For CrAgTeSe (R3m), the question is which pressure brings the volume per atom to 22.023 Å³, within 0.300 Å³. This is answered by calculations with PBEsol in GPAW 26.7.0. Runs are limited to 0, 2, 4 and 8 GPa, and no intermediate settings are available.

The initial calculation at 0 GPa yields 26.152 Å³. Physically, pressure lowers the volume per atom. As the value so far is too high, the next run was made with 2 GPa, which yields 25.085 Å³. From the last two runs, a linear estimate puts the target at roughly 7.7 GPa. The run at 8 GPa, the nearest available setting, gives 20.654 Å³. With the target between the values at 2 GPa and 8 GPa, the next setting is 4 GPa, lying between them. The result is 21.859 Å³. This agrees with the target of 22.023 Å³ within the tolerance, and the search ends after four runs. Interpolated between the calculated points, 22.023 Å³ is reached at about 3.90 GPa.